Calculations with CHGNet 0.3.0 in the chgnet package seek the biaxial strain in the (001) plane at which the in-plane stress of SiGeO4 (I4_1md) equals 3.33 GPa, within 0.40 GPa. Runs can be made at -1, -0.5, +0.5 and +1 % only.

The search starts at -0.5 %. This gives -1.99 GPa.

The result so far was too low. Since more stretching needs more tensile stress, the next run used +0.5 %. It gave 1.80 GPa.

A straight line through the last two runs reaches the target at about +0.90 %. The nearest available setting is +1 %. It gives 3.47 GPa.

This is within the tolerance, and the search ended.